### Target effective electron mass in crystals that contain magnesium: candidate search

Which of 13 crystals that contain magnesium has an effective electron mass of 0.13 mₑ, within 0.01 mₑ? The effective electron mass is calculated with PBEsol in Quantum ESPRESSO for one candidate at a time.

The band gap of each candidate is known from earlier calculations:

```
candidate     structure  band gap (eV)
MgZn2CdSi2O8       C2/m            2.2
Mg2ZnCdO4          P4mm            0.6
CaMg3CdO5          Imm2            2.3
Mg2ZnCdTe4           Pm            1.2
Mg5HgTeSe5         P3m1            0.5
Ca3MgCdO5          Imm2            2.3
MgZn3Te2Se2        P3m1            0.7
Mg4Te3Se          P-4m2            2.1
Mg5Te4S             R3m            1.8
Mg3GaInO6           R3m            2.2
Mg4Te3S              Cm            1.8
MgF2               Pa-3            6.8
Mg2SiSnO6            R3            3.2
```

For crystals that contain magnesium, earlier results indicate that band gaps and effective electron masses mostly rise together. Candidates are chosen accordingly.

Starting with MgF2, the calculation gives 0.50 mₑ. Above target. Mg5Te4S, whose band gap is smaller at 1.8 eV, gives 0.22 mₑ. A candidate with a smaller band gap should bring the value down. The next one is Mg2ZnCdO4, whose band gap is 0.6 eV, and it gives 0.25 mₑ. The result for Mg2ZnCdO4 moved away from the target, against the rule of thumb. Band gap is not all that counts. The search continues. A candidate with a smaller band gap should bring the value down. The next one is Mg5HgTeSe5, whose band gap is 0.5 eV, and it gives 0.12 mₑ. This crystal matches the target of 0.13 mₑ. The search ends after four runs.